### A target mean nearest-neighbour distance among crystals that contain gold

Our search covers 10 crystals that contain gold. The target is a mean nearest-neighbour distance of 2.239 Å with a tolerance of 0.020 Å. Each step is one calculation with r2SCAN in GPAW. Each candidate comes with a known mean atomic mass, as listed here.

\begin{tabular}{lr}
\hline
candidate & mean atomic mass (u) \\
\hline
RbIn6Au4 (P-6m2) & 142.02 \\
InAgAu2Sn4 (P2/m) & 136.43 \\
SrAuSi3 (I4mm) & 73.77 \\
LiAu (CsCl type) & 101.95 \\
LiGa2Au (Heusler) & 85.84 \\
GaAuTe2 (I-42d) & 130.47 \\
AlAuO2 (P3m1) & 63.99 \\
MnAuSb (half-Heusler) & 124.56 \\
CsLiAu2Cl6 (I-4m2) & 74.65 \\
CuAuPt4Sn2 (Amm2) & 159.78 \\
\hline
\end{tabular}

For crystals that contain gold, earlier results suggest a pattern. Where the mean atomic mass is higher, the mean nearest-neighbour distance is mostly larger as well. We let this guide the search.

We begin with InAgAu2Sn4. Its mean nearest-neighbour distance comes out as 2.833 Å. Too high. To bring the value down, we move to a lower mean atomic mass. The next candidate is SrAuSi3 with 73.77 u, and it gives 2.680 Å. That is too high, so next we pick a crystal with a lower mean atomic mass: AlAuO2, at 63.99 u. It gives 1.892 Å. In all, three runs were made, and none produced the crystal we were after. The rule that steered the search, read together with these results, places the wanted mean atomic mass between 63.99 u and 73.77 u. No untried candidate has a value there. The closest was AlAuO2, at 1.892 Å.